Among 10 crystals of space group P-6m2, the one with a shear modulus of 228.49 GPa, within 6.00 GPa, is sought. The shear modulus is calculated for one candidate at a time with PET-MAD-S 1.6 in UPET 0.3.1.

Earlier calculations provide the mean nearest-neighbour distance of every candidate, as summarised in the table below.

```
candidate,mean nearest-neighbour distance (Å)
Ta2SeS,2.5307
CuPd2Bi,2.6608
Mg2MoN2F,1.9760
Ca2Y2P2C,2.6514
TiNb5N6,2.1912
Zr2TaNbN4,2.2296
TaNbVN3,2.1644
ZrTaN2,2.2253
Hf2TaNbN4,2.2189
RuMoGe,2.5671
```

Candidates were chosen with reference to earlier results for crystals of space group P-6m2, which show that a larger mean nearest-neighbour distance mostly goes with a lower shear modulus. The calculation for ZrTaN2, chosen as the first candidate, gives 184.28 GPa. With the result below the target, TaNbVN3 is selected next for its smaller mean nearest-neighbour distance of 2.1644 Å. This yields 228.84 GPa. This crystal is thus the one sought, and no further candidates were calculated. In total, two runs were made.